Target: a minimum direct gap of 1.53 eV, within 0.06 eV, among 10 crystals of space group Pm. Each candidate is calculated separately with r2SCAN+D3(BJ) in VASP. Values of the volume per atom from earlier calculations are given for each candidate in the table below.

| candidate | volume per atom (Å³) |
|---|---|
| WSeS | 19.27 |
| WMoSeS3 | 18.55 |
| ZnSn5O6 | 17.24 |
| Hf2TeSe2S | 26.12 |
| W2Mo2SeS7 | 18.25 |
| BiSb3Te6 | 33.69 |
| Al8Se7S | 24.46 |
| GaIn7Te4Se4 | 32.16 |
| Sn4Se7S | 25.87 |
| Ag2C2SN2O | 16.36 |

The selection uses a trend seen in earlier results for crystals of space group Pm: a larger volume per atom mostly comes with a smaller minimum direct gap.

1. Starting with GaIn7Te4Se4 gives 0.49 eV.
2. Since the result falls short of the target, the search turns to Al8Se7S, whose volume per atom is smaller, at 24.46 Å³. Its result is 1.53 eV.

With a deviation from 1.53 eV inside the tolerance, this crystal is the one sought.